At which biaxial strain in the (001) plane does the volume per atom of Zr5HfAgAu2 (Fmm2) come to 21.22 Å³, within 0.03 Å³? This was determined from r2SCAN calculations in VASP 6.6.1. It should be kept in mind that calculations are possible at 0, +1.5, +3 and +4.5 % and at no other settings.

At 0 %, a value of 21.02 Å³ is obtained.
The value so far is too low. Since stretching a crystal usually gives it more volume, the next run uses +3 %, which gives 21.39 Å³.
The linear estimate based on the last two points is about +1.6 %. Since +1.5 % is the nearest setting that can be used, it was run next and yields 21.22 Å³.
The target of 21.22 Å³ is thus met within tolerance, and the search stops here.